### A prescribed density for SrTiO3 (cubic perovskite) and the biaxial strain in the (001) plane required to reach it

It is asked at which biaxial strain in the (001) plane the density of SrTiO3 (cubic perovskite) reaches 4.85 g/cm³, within 0.02 g/cm³. The question is answered by calculations with PET-OMAD-S in UPET 0.3.1. The settings open to calculation are restricted to 0, +1.5, +3 and +4.5 %.

The first run, at 0 %, gives 5.18 g/cm³.

The value obtained so far is too high. Since stretching a crystal usually lowers its density, the next run is made at +1.5 %, which gives 5.07 g/cm³.

A linear estimate from the last two runs places the target at about +4.5 %. The run is therefore made at +4.5 %, the nearest available setting, and yields 4.85 g/cm³.

The deviation from the target of 4.85 g/cm³ is within the tolerance, so the search stops here, after three runs in all.

All runs described in the preceding paragraphs are collected in the following table, in the order in which they were performed.

```
strain (%),density (g/cm³)
0,5.18
1.5,5.07
4.5,4.85
```